Finding the biaxial strain in the (100) plane that gives SnO (P4/nmm) its target in-plane stress

We look for the biaxial strain in the (100) plane that gives SnO (P4/nmm) an in-plane stress of -0.6 GPa, to within 0.1 GPa, using PBE+D3(BJ) in VASP. We can run the calculations only at -1.6, -0.8, +0.8 and +1.6 %.

We start at -0.8 % and get -0.3 GPa. So far the value is too high, and more stretching needs more tensile stress. This points to -1.6 % as the next setting. It gives -0.6 GPa. That is within the tolerance. The search takes two runs in total.